The aim is to find which of 15 crystals that contain cadmium has a longitudinal speed of sound of 4.6 km/s, within 0.1 km/s. The longitudinal speed of sound is calculated for one candidate at a time with PBE in SIESTA. The candidates and their known mean atomic mass are listed below.

| candidate | mean atomic mass (u) |
|---|---|
| Cd4SeS3 (P-43m) | 78 |
| HgCdTe2 (R3m) | 142 |
| MgCd2Te3 (I-4m2) | 105 |
| CdTe (zinc blende) | 120 |
| CdCu2Sn (P-6m2) | 90 |
| ZnCdO2 (P-4m2) | 52 |
| Cd2SeS (P-4m2) | 84 |
| ZnCdO2 (R3m) | 52 |
| CdHg4Te5 (I-4m2) | 155 |
| MgZnCd2Te4 (Cm) | 103 |
| CaCdPCl (Pmm2) | 55 |
| ZnCdO2 (P4/mmm) | 52 |
| Cd3Pd (Cu3Au type) | 111 |
| Cd4TeSe3 (P-43m) | 102 |
| ZnCdHg2Te4 (I-42m) | 136 |

The choice was guided by a trend found in earlier results for crystals that contain cadmium: where the mean atomic mass is higher, the longitudinal speed of sound is mostly lower.

1. The search begins with ZnCdO2 (P4/mmm), which gives 5.7 km/s.
2. The value exceeds the target. The next candidate therefore has a higher mean atomic mass: CdCu2Sn, at 90 u, which gives 3.4 km/s.
3. A linear estimate based on the two most recent results suggests a mean atomic mass near 70 u. Calculated next is Cd4SeS3, the nearest remaining at 78 u, giving 4.0 km/s.
4. A straight line through the last two results puts the target at a mean atomic mass of about 66 u. Of the remaining candidates, CaCdPCl comes nearest, with 55 u, and gives 4.6 km/s.

As the result lies within the tolerance, the search ended with this crystal.